The target was a substitution energy of 2.088 eV, within 0.100 eV, among 8 tin-doped crystals. Each candidate was calculated separately with HSE06 in VASP 6.6.1.

Before the search, the change in volume per atom of each candidate was known from earlier calculations. The values were these.

| candidate | crystal structure | defect | change in volume (%) |
|---|---|---|---|
| ZnS | P6_3mc | Sn-doped, cell of 32 atoms | 3.52 |
| AlCdAsSe | R3m | Sn-doped, cell of 28 atoms | 2.93 |
| BaSi2 | P4_332 | Sn-doped, cell of 48 atoms | 1.34 |
| SiC | R3m | Sn-doped, cell of 40 atoms | 2.40 |
| B | R-3m | Sn-doped, cell of 48 atoms | 5.23 |
| SiS2 | I-42d | Sn-doped, cell of 48 atoms | 1.85 |
| GeTe | R3m | Sn-doped, cell of 54 atoms | 0.72 |
| MgSe | zinc blende | Sn-doped, cell of 54 atoms | 1.52 |

In earlier results for tin-doped crystals, those with a larger change in volume per atom had mostly shown a higher substitution energy. The candidates were selected on this basis.

The search started with Sn-doped GeTe, for which the result was -0.278 eV. The result fell short of the target, and Sn-doped SiS2, whose change in volume per atom was 1.85 %, was chosen for its larger change in volume per atom. It gave 1.055 eV. A linear estimate from the last two results placed the target near a change in volume per atom of 2.73 %. The closest remaining candidate was Sn-doped AlCdAsSe, at 2.93 %, which gave 2.070 eV. This crystal met the tolerance, and the search stopped after three runs.